Reaching a set volume per atom in AlCu2Sn3 (Fmm2) by varying the strain along [010] under uniaxial stress

The question is which strain along [010] under uniaxial stress gives AlCu2Sn3 (Fmm2) a volume per atom of 20.12 Å³, to within 0.01 Å³. I answered it with BEEF-vdW calculations in VASP. Runs are only available at -3.6, -2.4, -1.2 and 0 %.

Starting at 0 %: 20.26 Å³. Since stretching a crystal usually gives it more volume and the value so far is too high, -2.4 % is the next setting to try. It gives 20.12 Å³. This hits the target: 20.12 Å³ at -2.4 %, after two runs in total.